The workflow calculates the mean nearest-neighbour distance of 10 crystals of space group P-6m2, one at a time. It stops when a result lies within 0.0300 Å of 2.1237 Å. The calculations use PET-OMat-S in UPET. The mean atomic mass of every candidate is already known and is listed below.

```
candidate    mean atomic mass (u)
BeSiN2                         16
W4Mo3N7                        80
TaNb2C3                        67
ZrVC2                          42
TiPd6Si3Ge3                    76
Co3SiGe                        56
Sc2Ni2N3Cl3                    36
Pt4SiGe                       147
NiPtRu2                       114
CoBC                           27
```

Earlier results cover crystals of space group P-6m2. They show that a higher mean atomic mass mostly comes with a larger mean nearest-neighbour distance. The workflow uses this to pick candidates.

1. Candidate one is NiPtRu2. It yields 2.5938 Å.
2. The result lies above the target. The search moves to a lower mean atomic mass. The next candidate is ZrVC2, with 42 u. It yields 2.1373 Å.

This crystal meets the tolerance. The search among candidates is complete.